Searching crystals of space group R3 for a chosen minimum direct gap

This part looks for a crystal among 11 crystals of space group R3 whose minimum direct gap is 3.222 eV, with a tolerance of 0.090 eV. Candidates are calculated one after the other with r2SCAN, using GPAW.

Each candidate's mean atomic mass is known in advance and appears in the table below.

| candidate | mean atomic mass (u) |
|---|---|
| ScGa2InO6 | 39.52 |
| AlIn5N6 | 57.09 |
| ScAlIn2O6 | 39.76 |
| ScAl2InO6 | 30.97 |
| LaLuScAlO6 | 48.18 |
| Al3InO6 | 29.18 |
| Mg2Ge2N3Cl3 | 34.22 |
| YAlIn2O6 | 44.15 |
| Na2BiSbO6 | 47.27 |
| TiCd2SnO6 | 48.74 |
| MgCdWGeO6 | 48.92 |

For crystals of space group R3, previous calculations suggest that a higher mean atomic mass usually goes together with a smaller value of the minimum direct gap. The search made use of this trend. YAlIn2O6 is calculated first, with a result of 3.118 eV. Since the result is below the target, a crystal with a lower mean atomic mass is chosen next. This is ScAlIn2O6, whose mean atomic mass is 39.76 u, and it gives 3.229 eV. The result is within the tolerance, which means this crystal is the answer, found after two runs.